**Finding the biaxial strain in the (001) plane that gives SnPbO2 (P4/nmm) its wanted band gap**

The task: find the biaxial strain in the (001) plane that gives SnPbO2 (P4/nmm) a band gap of 1.268 eV, within 0.020 eV. We use HSE06@PBE in GPAW 26.7.0. A relaxation with PBE+D3(BJ) precedes these calculations and supplies the structures. Only the settings -1.6, -0.8, 0, +0.8 and +1.6 % are available for a run, and the search stays within them.

We start at +1.6 % and obtain 1.482 eV.

The search starts at the end of the available range, but the value there is too high. As a result, every remaining candidate lies on one side, and 0 % comes next. It yields 1.276 eV. This meets the target of 1.268 eV within the tolerance, after two runs in total.